This search finds the pressure for which MoSe2 (P6_3/mmc) reaches a density of 7.321 g/cm³, with a tolerance of 0.020 g/cm³. Runs use LDA in SIESTA. Runs are possible only at 0, 1, 2 and 3 GPa.

At 0 GPa, the result is 7.185 g/cm³. The value is too low. Since pressure raises the density, the next run uses 1 GPa, which gives 7.314 g/cm³. The result lies within the tolerance, and no further runs are needed.